# Searching crystals that contain germanium for a wanted Debye temperature

We search 10 crystals that contain germanium for one whose Debye temperature equals 566.1 K within 20.0 K. Each candidate in turn gets a calculation with PBE in VASP 6.6.1. The table below lists the mean nearest-neighbour distance of every candidate, taken from earlier calculations.

\begin{tabular}{lrr}
\hline
candidate & structure & mean nearest-neighbour distance (Å) \\
\hline
GeSnS2 & R3m & 2.6809 \\
Ca3GeN & Pm-3m & 2.6115 \\
SiGe3N4O2 & P1 & 1.7457 \\
Mg4SiGeO8 & C2/m & 1.8854 \\
ZrHfGeO6 & P3m1 & 2.1241 \\
NiGe & CsCl type & 2.5782 \\
Ge2SnTe2Se & P3m1 & 2.8552 \\
Si2Ge3Sn & I-4m2 & 2.4807 \\
HfGeO4 & Pc & 1.8858 \\
Si4GeSn3 & P-43m & 2.5287 \\
\hline
\end{tabular}

The choice follows a trend from earlier results for crystals that contain germanium: those with a larger mean nearest-neighbour distance mostly have a lower Debye temperature.

A first calculation for Ge2SnTe2Se yields 207.0 K.

The value falls short, so the search moves to a smaller mean nearest-neighbour distance. ZrHfGeO6, at 2.1241 Å, returns 471.6 K.

A linear estimate from the last two results points to a mean nearest-neighbour distance near 1.8630 Å. The closest remaining candidate is Mg4SiGeO8 (1.8854 Å), which yields 707.2 K.

This is too high, so the next candidate has a larger mean nearest-neighbour distance: HfGeO4, with 1.8858 Å. It gives 498.9 K.

The search ends here without a match. The results so far, together with the rule that guides the search, place the wanted crystal at a mean nearest-neighbour distance between 1.8854 Å and 1.8858 Å, but none of the untried candidates falls in that range. The closest result is that of HfGeO4, at 498.9 K.